## Screening crystals that contain tellurium for a target transverse speed of sound

We sought, among 15 crystals that contain tellurium, a crystal with a transverse speed of sound of 2.156 km/s to within 0.040 km/s. Candidates were calculated one after another with MACE-MPA-0 using MACE.

For all candidates, the mean atomic mass is known in advance, as listed below.

```
candidate            mean atomic mass (u)
GaInTeSe (C2)                        97.8
HfSn3Te8 (R-3m)                     129.6
Zn4TeSe3 (P-43m)                     78.3
TeSO6 (R-3)                          32.0
Fe4Sb2TeSe (P-6m2)                   84.2
LaInTeO (R3m)                        99.3
Ge4TeSeS2 (C2/m)                     70.2
Mg2Zn3CdTe2Se4 (Cm)                  77.4
Mn6TeSe5 (R32)                       71.0
Na2TeO3 (P-3)                        36.9
MnCd4Te5 (Imm2)                     114.3
Cd2Hg2TeS3 (P3m1)                   106.2
Ge3SnTe2Se2 (C2/m)                   93.7
ZnCd2Hg3Te6 (P1)                    138.1
Al2CuAgTe4 (I-42m)                   92.0
```

Among crystals that contain tellurium, a higher mean atomic mass has mostly been found together with a lower transverse speed of sound in earlier results, and the selection of candidates was guided accordingly.

The first candidate, ZnCd2Hg3Te6, gives a transverse speed of sound of 1.464 km/s.

With the value below the target, the search moved to MnCd4Te5, a crystal with a lower mean atomic mass (114.3 u), which gives 1.549 km/s.

To raise the result, we selected a crystal with a lower mean atomic mass: Ge3SnTe2Se2, at 93.7 u. Its calculation yields 2.095 km/s.

A straight line through the two most recent results meets the target at a mean atomic mass near 91.4 u. The nearest remaining candidate, Al2CuAgTe4 with 92.0 u, gives 1.826 km/s.

Contrary to the rule of thumb, the result for Al2CuAgTe4 moved away from the target, indicating that the mean atomic mass is not the only factor. Since the result is too low, Zn4TeSe3, whose mean atomic mass is lower at 78.3 u, was calculated next, giving 2.144 km/s.

As this value matches the target within the tolerance, the search ends with this crystal, after five runs in total.